For Cd2AgAuBi2 (R3m), I searched for the biaxial strain in the (0001) plane that gives an in-plane stress of 0.27 GPa within 0.06 GPa, using calculations with PBE in VASP 6.6.1. I could only run the calculations at -1, -0.5, +0.5 and +1 %.

The first calculation was at -1 %, and the result was -0.57 GPa. The value so far was too low. Since more stretching needs more tensile stress, I moved to +0.5 %, which gave 0.30 GPa. Because this result is within the tolerance of the target, I did not need any further runs.